Which of 13 crystals of space group R3m has a band gap of 0.54 eV, within 0.06 eV? To answer this, the band gap is calculated for one candidate at a time with SCAN in VASP 6.6.1. The crystal structures were relaxed beforehand with PBE+D3(BJ). Listed below is the mean atomic mass of each candidate, known before the search.

| candidate | mean atomic mass (u) |
|---|---|
| Al2SeS | 41 |
| MoS2 | 53 |
| GaInSe2 | 86 |
| Ga2TeSe | 87 |
| SiPbSb2 | 120 |
| Ga2SeS | 63 |
| Bi3SbS6 | 94 |
| HgSiSb2 | 118 |
| NbS2 | 52 |
| Sc2HgTe2S2 | 87 |
| Hg2BiBr | 173 |
| LaZrBr2 | 97 |
| BiSbTe3 | 143 |

Among crystals of space group R3m, a higher mean atomic mass has mostly gone with a smaller band gap in earlier results. The choice of candidate follows this. The search starts with MoS2, whose band gap is found to be 0.87 eV. Because the last result is too high, Ga2TeSe is chosen next for its higher mean atomic mass, 87 u. It yields 0.52 eV. The result matches the target of 0.54 eV within the tolerance, so this is the crystal that was looked for.